Looking among crystals that contain phosphorus for a given density

We want to find, among 15 crystals that contain phosphorus, a crystal whose density is 2.51 g/cm³, allowing 0.30 g/cm³. The density is calculated for one candidate after another with r2SCAN in the unnamed plane-wave code. The mean atomic mass is already known for each candidate, as listed below.

| candidate | structure | mean atomic mass (u) |
|---|---|---|
| GaIn2B3P3N3 | P31m | 38.9 |
| Al2Ga2SbP3 | Amm2 | 51.0 |
| Zn3In3As2PTe3 | Cm | 92.0 |
| MgNi2P | Pnma | 43.2 |
| PNO | I2_12_12_1 | 20.3 |
| Al6Sb3AsP2 | P31m | 55.3 |
| W3P | I-42m | 145.6 |
| TaP | NiAs type | 106.0 |
| Zn3Sb2P4 | P-43m | 62.6 |
| In5AsP3N | Imm2 | 75.6 |
| AlGa3P4 | P-43m | 45.0 |
| In3SbP2 | Imm2 | 88.0 |
| GaIn4Sb2P3 | Imm2 | 86.5 |
| Cd2SiGeAs3P | P1 | 72.7 |
| FeP | Pnma | 43.4 |

Among crystals that contain phosphorus, a higher mean atomic mass has mostly gone with a higher density in earlier results. We use this to decide which candidate to try.

The first candidate is Zn3Sb2P4, and its density comes out as 4.41 g/cm³. Since the value is too high, we pick a candidate with a lower mean atomic mass. That is FeP, at 43.4 u, which yields 6.36 g/cm³. The result for FeP moved away from the target, against the rule of thumb, so the mean atomic mass is not all that counts. We continue with the search. We are above the target, so we move to a lower mean atomic mass and take GaIn2B3P3N3 (38.9 u). The result is 4.91 g/cm³. Too high. The next candidate, PNO, has a lower mean atomic mass of 20.3 u and gives 2.72 g/cm³. This is the crystal we were looking for, and the search ends here.